# The density across crystals of space group P-3m1 that contain fluorine and the crystal closest to a target

We search 10 crystals of space group P-3m1 that contain fluorine for a density of 3.907 g/cm³, within 0.100 g/cm³, calculating one candidate after another with PET-MAD-S 1.6+D3(BJ) in UPET.

For all candidates the mean atomic mass is known in advance:

\begin{tabular}{lr}
\hline
candidate & mean atomic mass (u) \\
\hline
Cs3Cd2PbF9 & 66.78 \\
Cs3CdPb2F9 & 73.10 \\
K2GeF6 & 29.42 \\
Rb4TiPtF12 & 45.16 \\
Ca2NF & 28.29 \\
Cs2GeF6 & 50.27 \\
BaZn2F6 & 42.45 \\
YSc2F9 & 29.15 \\
Ca2PbF6 & 44.59 \\
BaMg2F6 & 33.33 \\
\hline
\end{tabular}

Earlier results for crystals of space group P-3m1 that contain fluorine show that those with a higher mean atomic mass mostly have a higher density. We use this to choose the next candidate.

1. We start with Rb4TiPtF12: 4.769 g/cm³.
2. Since that is too high, we choose BaMg2F6, with a lower mean atomic mass of 33.33 u, and obtain 4.221 g/cm³.
3. That is too high, so the next pick has a lower mean atomic mass: Ca2NF, at 28.29 u. It gives 3.069 g/cm³.
4. Fit a straight line to the last two results and the target falls at a mean atomic mass of roughly 31.96 u. We take K2GeF6, with 29.42 u, and get 3.580 g/cm³.

So here is where the search ends. Going by the results so far and the rule we searched with, the crystal we want should have a mean atomic mass between 29.42 u and 33.33 u. None of the untried candidates falls in that window. The closest we got was BaMg2F6, at 4.221 g/cm³.